I want to find which of the 10 films with (010) faces that contain antimony reaches an ionisation energy of 2.5 eV, within 0.1 eV. To answer this I calculate one candidate at a time with PBE in VASP 6.6.1.

Earlier calculations give the mean nearest-neighbour distance for each candidate, as follows.

| candidate | crystal structure | film | mean nearest-neighbour distance (Å) |
|---|---|---|---|
| AlGaIn2Sb4(010) | Cm | 4.5 Å | 2.70 |
| BiSbO4(010) | Cmmm | 11.2 Å | 2.08 |
| Sb4Te3Se3(010) | C2/m | 6.2 Å | 2.70 |
| GeSnSb2Te5(010) | Cm | 12.4 Å | 2.85 |
| Ga2SbAs(010) | Pmc2_1 | 14.6 Å | 2.55 |
| Al4SbAsP2(010) | Cm | 10.1 Å | 2.41 |
| KSb2(010) | C2/m | 6.3 Å | 3.04 |
| Ge2BiSbTe5(010) | Cm | 6.2 Å | 2.80 |
| In2Sb2Te5Se(010) | Cm | 6.4 Å | 2.75 |
| In3SbAsP(010) | Imm2 | 4.4 Å | 2.61 |

Earlier results for films with (010) faces that contain antimony show that those with a larger mean nearest-neighbour distance mostly have a lower ionisation energy. This relation guides the choice among the candidates.

The first calculation, for Sb4Te3Se3(010), gives an ionisation energy of 4.8 eV.

Since the result is above the target, I picked a crystal with a larger mean nearest-neighbour distance: KSb2(010), at 3.04 Å. It gives 2.5 eV.

The result meets the target value 2.5 eV, so this is the crystal I was looking for.